## The maximum zone-centre phonon frequency without LO shift of crystals of space group F-43m and the search for a specified value

This search examines 10 crystals of space group F-43m for a maximum zone-centre phonon frequency without LO shift of 1062.93 cm⁻¹, with a tolerance of 30.00 cm⁻¹. Each candidate is calculated individually with SevenNet-0, using SevenNet 0.13.0.

Earlier calculations provide the mean nearest-neighbour distance for every candidate, as given in the following table.

```
candidate   mean nearest-neighbour distance (Å)
LaScTiSnO6                               2.1395
AlCu2Mo                                  2.5989
K2ZrZnS4                                 2.8331
NbMnAlCo                                 2.5910
HgSO4                                    1.6093
HfPt5                                    2.7618
SnSiO4                                   1.6699
TiNbAlMo                                 2.7733
TaW2Mo                                   2.7799
LiYRhSb                                  2.8883
```

In earlier results for crystals of space group F-43m, the crystals with a larger mean nearest-neighbour distance mostly have a lower maximum zone-centre phonon frequency without LO shift. The search makes use of this. The search begins with LaScTiSnO6, which gives 817.03 cm⁻¹. Since the result is too low, the search moves to a smaller mean nearest-neighbour distance. The candidate SnSiO4, whose mean nearest-neighbour distance is 1.6699 Å, gives 1044.90 cm⁻¹. The search among the crystals is therefore complete, with this crystal meeting the target of 1062.93 cm⁻¹.